### Target volume per atom of GaSb3Te2Se4 (Cm): scan over share of Se replaced by S

The question was at which share of Se replaced by S the volume per atom of GaSb3Te2Se4 (Cm) would come to 26.288 Å³, with a tolerance of 0.100 Å³. Calculations with rev-vdW-DF2 in VASP 6.6.1 were used to answer it. Only the settings 0, 25, 50, 75 and 100 % were accessible to the calculations.

The search began with a run at 0 % and a result of 27.822 Å³. The opening run sat at one end of the range of settings, and its result was too high. That left settings on one side only, and the run at 25 % that followed gave 27.457 Å³. The result improved but still missed the target, so the search moved further, to 75 %, giving 26.561 Å³. The last two runs, joined by a straight line, pointed to about 90 %. The next run was therefore made at 100 %, the nearest available setting, and gave 25.975 Å³. We found no available setting that gave 26.288 Å³ within the tolerance. The target fell between the results of the adjacent settings 75 % and 100 %, with 75 % the closer at 26.561 Å³. A linear estimate put the crossing near 87 %.